Goal: find among 13 crystals that contain lead one with a longitudinal speed of sound of 5.96 km/s within 0.10 km/s. Candidates are calculated one after another using LDA in VASP 6.6.1.

The following table gives the volume per atom of each candidate. All values come from earlier calculations.

```
candidate         structure  volume per atom (Å³)
SnPbBi2O6                R3                15.085
SrZr2PbO6             Fm-3m                13.873
Pb2SeS                 R-3m                26.345
SrHf2PbO6             Fm-3m                13.497
SrZr2PbO6              Pmm2                13.984
Mg2Pb          antifluorite                25.644
PbSnS2               P4/mmm                24.088
NbAlPb2O6            P4/mmm                11.855
Cs2SnPbI6            Pmc2_1                40.758
PbZrO3     cubic perovskite                13.927
CsPbBr2Cl            P4/mmm                37.101
Pd3Pb            Cu3Au type                16.065
Si2Pb3C               I-4m2                25.060
```

Among crystals that contain lead, a larger volume per atom mostly goes with a lower longitudinal speed of sound. This is known from earlier results. The search uses it to pick candidates.

First: SrZr2PbO6 (Fm-3m). Result: 6.64 km/s. The value is too high, so the search moves to a larger volume per atom. Pd3Pb has 16.065 Å³, and its result is 4.32 km/s. The two latest results on a straight line point to a volume per atom near 14.515 Å³. Of the remaining crystals, SrZr2PbO6 (Pmm2) is closest, with 13.984 Å³. It gives 5.83 km/s. Linear estimate from the last two results: volume per atom of about 13.805 Å³. Nearest remaining candidate: PbZrO3, 13.927 Å³. Result: 5.98 km/s. This is the crystal that was looked for. The search ends here.